I need the share of In replaced by Ga at which ScIn3O6 (R3) has a transverse speed of sound of 3.20 km/s, with a tolerance of 0.03 km/s. To find it I ran PBE calculations in VASP 6.6.1 at several settings. For this check, calculations are possible at 0, 33.3, 66.7 and 100 % only, and I cannot add intermediate settings.

The first run, at 100 %, gives 3.77 km/s. The first run was at the end of the setting range, and its value was too high. With only one direction left, I moved to 33.3 %, which gave 3.31 km/s. The direction was right, but the step was too short. The next run is at 0 %, with 3.19 km/s. This is close enough to the target of 3.20 km/s, and the search ends after three runs.